### Searching over share of Si replaced by Ge for a target longitudinal speed of sound in Si (diamond)

For Si (diamond), we look for the share of Si replaced by Ge that gives a longitudinal speed of sound of 8.810 km/s (within 0.200 km/s). Calculations with PBEsol in VASP will tell us. Keep in mind that we cannot pick any setting we like. Runs exist for 0, 37.5, 50, 87.5 and 100 % and nothing else.

Run one, at 100 %, gives 5.008 km/s. The first run sat at the edge of the available settings. Its result was too low, so every remaining candidate lies on one side. We try 87.5 % and get 5.305 km/s. We are closer, yet not there. Going further, to 50 %, we get 6.324 km/s. That step helped, but not enough. We take the next one in the same direction, to 37.5 %. It returns 6.754 km/s. The last step went the right way, but not far enough. So we go further, to 0 %. It gives 8.703 km/s. That is within the tolerance, so the search ends.